The goal: among 15 crystals of four elements, find a formation energy of -1.770 eV/atom. Within 0.100 eV/atom is fine. The formation energy comes from PBE, run in SIESTA 5.4.2, candidate by candidate. For each candidate we already know the mean atomic mass. Here it is:

| candidate | structure | mean atomic mass (u) |
|---|---|---|
| Al2B2PN3 | Cm | 18.57 |
| K2CuBr2Cl | P3m1 | 56.17 |
| LaFePtSi2 | I-4m2 | 89.20 |
| SiGeSnO6 | P2 | 35.05 |
| Mn2Fe4HgGe | R-3m | 75.81 |
| SrAl2SnO6 | R32 | 35.63 |
| PdPtSbAs | P3m1 | 124.55 |
| Al2CuAgSe4 | Pc | 67.66 |
| HfRuPb2O6 | P4/mmm | 79.00 |
| Hf2SiGeO8 | Cmmm | 48.81 |
| Al2GaIn2P5 | C2 | 50.82 |
| MgZnCd2O4 | P3m1 | 47.31 |
| Ti6AlTlN2 | Fm-3m | 54.66 |
| K2LiScCl6 | Fm-3m | 34.28 |
| TaNbMnCr3 | R3m | 80.80 |

Earlier results for crystals of four elements show a pattern. Those with a higher mean atomic mass mostly have a higher formation energy. We use that to pick the next candidate.

Start with PdPtSbAs. It comes out at -0.275 eV/atom. Too high. So next we want a lower mean atomic mass. That's HfRuPb2O6, at 79.00 u. It gives -1.746 eV/atom. This crystal fits. The search ends here.